The task is to find the thickness of a film with (110) faces at which SiS2 (I-42d) has a band gap of 2.428 eV, within 0.003 eV, using PBE in ABINIT. Structural relaxation preceded these calculations and used PBEsol. Calculations are available only at the following settings: 7.6, 9.5, 11.4 and 13.3 Å.

The first run, at 13.3 Å, gives 2.441 eV. Because the first setting lay at the limit of the range and the value came out too high, only one side is left to search. The run at 11.4 Å gives 2.428 eV. The value falls inside the tolerance around the target, 2.428 eV, and the search ends.